The aim is to find the biaxial strain in the (0001) plane at which the density of states near the Fermi level of VWSe2S2 (P-6m2) comes to 0.30 states/eV per atom, within 0.01 states/eV per atom. Calculations with TPSS in VASP 6.6.1 are used for this. The structures used were those relaxed previously with PBE+D3(BJ), a separate method. Calculations are possible at -3, -2, -1 and 0 % and at no other settings.

The first run, at -2 %, gives 0.27 states/eV per atom.

Since the result lies below the target and the direction is not yet known, a second run is made at 0 %, giving 0.20 states/eV per atom.

A linear estimate through the two latest runs gives about -2.9 %. The run at the nearest setting, -3 %, yields 0.30 states/eV per atom.

This is within the tolerance, and the search ends here.